For CdTe (zinc blende), the aim is a minimum direct gap of 2.7 eV, within 0.1 eV, and the quantity to be varied is the thickness of a film with (110) faces. The calculations were carried out at the HSE06 level in VASP 6.6.1. The calculations start from structures that had been relaxed with PBE. Calculations are, however, available only at 4.7, 7, 9.4 and 11.7 Å, so the answer must be drawn from these settings alone.

Starting at 11.7 Å, one obtains 2.0 eV. At the extreme setting tried first, the value came out too low. This leaves only the settings on one side of it, and of these 7 Å is the next to be tried, yielding 2.2 eV. The last step went in the right direction but not far enough, so the next run is at 4.7 Å, further on. It gives 2.7 eV. The target of 2.7 eV is thereby met to within the tolerance, and the search stops here.